Our task is to find, among 9 crystals that contain oxygen, a crystal whose band gap equals 1.117 eV within 0.100 eV. Calculations with PBE+D3 in CP2K 2026.2 are carried out for one candidate at a time. All structures entered the calculations in the form obtained from an earlier relaxation with PBEsol.

For all candidates, the mean atomic mass is known in advance. The values are as follows.

```
candidate	structure	mean atomic mass (u)
Ca3CdO4	Pm-3m	37.1
Zn2SnO3	Immm	49.6
Mg2ZnO3	Immm	27.0
SiGeO4	Cmmm	27.5
MgZn5O6	P31m	37.3
Li2GeO3	Cmc2_1	22.4
SiGe2SnO8	Pm	35.0
CaZn3O4	R3m	37.5
Ca6GeSnO2	Fm-3m	46.4
```

Among crystals that contain oxygen, a higher mean atomic mass has mostly gone together with a smaller band gap in earlier results. We use this tendency to choose among the candidates.

The first calculation, for Li2GeO3, yields a band gap of 3.740 eV. As the result is too high, we proceed to CaZn3O4, whose mean atomic mass of 37.5 u is higher. The calculation gives 1.079 eV. With 1.079 eV, CaZn3O4 meets the target of 1.117 eV. The search required two runs.